This work finds, by PBEsol calculations with VASP, the share of S replaced by Se for which the volume per atom of Cu2ZnSnS4 (I-4) equals 22.671 Å³ to within 0.200 Å³. Runs are available at 0, 25, 50, 75 and 100 % and at no intermediate values.

Starting from 75 %, the result is 21.847 Å³.

Below target after one run, the search continues at 50 %, with a result of 21.007 Å³.

Linear estimation from the last two points suggests about 100 %, so 100 % is run next, yielding 22.715 Å³.

The search ends at 100 % with 22.715 Å³, after three runs.